Finding the biaxial strain in the (0001) plane that gives Sn3Te2Se4 (P-3m1) a desired strain normal to the plane

Suppose we need the strain normal to the plane of Sn3Te2Se4 (P-3m1) to be 2.2 %, within 0.3 %. Calculations with PBE+D3(BJ) in GPAW 26.7.0 tell us which biaxial strain in the (0001) plane achieves this. Calculations are available only at the following settings: -2, -1, +1 and +2 %.

We begin at −1 % and obtain 1.2 %.

With the result too low, we can rely on a simple physical fact: a crystal that is stretched in a plane usually gets thinner across it. The setting that this suggests next is −2 %, and it gives 2.1 %. The result lies within the tolerance of the target value, so no further runs are needed.